The aim is to find the pressure at which Zr2I3Br3 (Pm) has a density of 5.12 g/cm³, to within 0.02 g/cm³. The runs use PET-OMat-S+D3(BJ) in UPET. The choice is limited to 0, 0.5, 1 and 1.5 GPa. Settings in between can't be run.

Run one is at 0 GPa and yields 4.96 g/cm³. We are too low at the moment. Since pressure raises the density, 1 GPa is the sensible next step. It comes out at 5.26 g/cm³. Going by a straight line through the last two results, the target should be near 0.53 GPa. At 0.5 GPa, the nearest setting, we get 5.13 g/cm³. Close enough to the target of 5.12 g/cm³. The search ends after three runs.